## Finding the biaxial strain in the (001) plane that gives Ca3SnO (Pm-3m) a target in-plane stress

Using PBEsol in SIESTA, we looked for the biaxial strain in the (001) plane at which the in-plane stress of Ca3SnO (Pm-3m) equals -2.0 GPa to within 0.2 GPa. Only the settings -1.5, -0.75, +0.75 and +1.5 % are available for runs, so the search is limited to these.

The search begins at +0.75 %, where the value is 0.9 GPa. Our current value is too high. Physics points the way here: more stretching needs more tensile stress. Following that, we moved to -1.5 % and obtained -2.1 GPa.

That is close enough to the target of -2.0 GPa, and no further runs are needed. By interpolation between the runs, exactly -2.0 GPa corresponds to about -1.425 %.